We seek the biaxial strain in the (100) plane at which the maximum zone-centre phonon frequency without LO shift of Ga2SeS2 (Imm2) reaches 338.1 cm⁻¹ within 0.6 cm⁻¹, using calculations with PET-MAD-S 1.6 in UPET 0.3.1. Computations were restricted to -1.2, 0, +1.2 and +2.4 %.

The first run, at 0 %, gives 332.2 cm⁻¹. The value is too low. Since a single run gives no direction, a second run follows at +2.4 %, giving 327.2 cm⁻¹. Wrong direction, so we turn to −1.2 %, on the other side, which gives 338.2 cm⁻¹. This lies within tolerance, so the search stops after three runs. Interpolation between the runs places exactly 338.1 cm⁻¹ at about −1.18 %.